### Dependence of the in-plane stress of WMoO6 (P4mm) on biaxial strain in the (001) plane

This section determines the biaxial strain in the (001) plane required for WMoO6 (P4mm) to reach an in-plane stress of -3.86 GPa within 0.50 GPa. All runs were performed in UPET 0.3.1 at the PET-MAD-S 1.6 level. Calculations are available only at -1.5, -0.75, +0.75 and +1.5 %.

The first run, at -1.5 %, gave -5.26 GPa. Because more stretching needs more tensile stress, a result that is too low indicates on which side the next setting lies. +0.75 % was therefore run, giving 2.73 GPa.

As the results at -1.5 % and +0.75 % fall on either side of the target, -0.75 % was calculated next and gave -2.68 GPa. No setting meets the target. The target of -3.86 GPa lies between the results for the neighbouring settings -1.5 % and -0.75 %, but neither is within the tolerance. The closest result, -2.68 GPa, was obtained with -0.75 %. Linear interpolation between the two results reaches the target at about -1.09 %.